For Sn2TeS (P4/mmm), the question is which pressure gives a maximum zone-centre phonon frequency without LO shift of 107 cm⁻¹ within 1 cm⁻¹. It is answered with r2SCAN calculations, run in the unnamed code. The choice is limited to 0, 0.5, 1 and 2 GPa, since these are the only settings at which runs can be made.

The search starts at 2 GPa, with a result of 111 cm⁻¹. The first run used a setting at one end of the available range, and its result was too high. Only settings on one side of it remain, so the next run uses 0.5 GPa, which gives 101 cm⁻¹.

Following a straight line through the last two runs, the target lies near 1.40 GPa. The next run uses 1 GPa, the nearest setting, and gives 104 cm⁻¹. The target of 107 cm⁻¹ falls between the results for 1 GPa and 2 GPa, which are adjacent settings, and neither result is close enough. Of the two, 1 GPa comes nearest with 104 cm⁻¹. Interpolating linearly, the target would be met at roughly 1.43 GPa.